Which of 10 crystals that contain chlorine has a band gap of 2.09 eV, within 0.09 eV? We calculate the band gap for one candidate at a time, with PBEsol+D3(BJ) in GPAW. The crystal structures were relaxed beforehand with another method, PBE+D3(BJ).

The mean atomic mass of every candidate is already known:

```
candidate           mean atomic mass (u)
Mg2CdCl6 (C2/m)                       42
CaMg2Cl6 (C2/m)                       33
LiBiCl4 (C2/m)                        60
Au2BrCl (I4_1md)                     127
GaTeCl (Pnnm)                         78
CaCdCl4 (C2/m)                        49
CuHgCl4 (P-4m2)                       68
Bi2BrClO2 (P2_1/m)                    94
BiClO (P4/nmm)                        87
SbAsI3Cl3 (P3)                        85
```

Earlier results show a rule for crystals that contain chlorine: if the mean atomic mass is higher, the band gap is mostly smaller. The choice follows this rule.

Candidate one is CaMg2Cl6, and its band gap is 4.96 eV. That is too high, so the next crystal should have a higher mean atomic mass: Bi2BrClO2, with 94 u. It gives 2.15 eV. This is the crystal we were looking for.